Which share of Ge replaced by Si gives NiPd2PtGe4 (Pm) a lattice parameter b of 3.4808 Å, within 0.0070 Å? Calculations with PET-OMat-S in UPET settle this. Only 0, 25, 50, 75 and 100 % are available as settings for the runs.

We start at 0 % and get 3.6170 Å. Our first run sits at an extreme setting, and its value comes out too high. Only settings on one side remain, so we try 25 % next, which gives 3.5747 Å. From the last two runs, a linear estimate gives about 80 %. The nearest setting we can use is 75 %, and it gives 3.5149 Å. The last step goes the right way but not far enough, so we continue to 100 %. It gives 3.4765 Å. That is close enough to the target of 3.4808 Å, and the search ends. Between the runs, an interpolation puts exactly 3.4808 Å at about 97.2 %.

The table below lists every run described above, in the order we made them.

```
share replaced (%)   b (Å)
0                   3.6170
25                  3.5747
75                  3.5149
100                 3.4765
```